At which strain along [010] under uniaxial stress does the transverse strain of Al4SbAsP2 (Pmm2) come to -0.505 %, within 0.050 %? This is answered with calculations in CP2K, using PBE+D3. Calculations are available only at -2, -1, +1 and +2 %.

The first run is at +1 %. It gives -0.247 %. At this point the value is too high. The relevant fact is that a crystal that is stretched in one direction usually shrinks across it. This points to +2 % as the next setting. The run gives -0.498 %. The result lies within the tolerance. The search took two runs in total.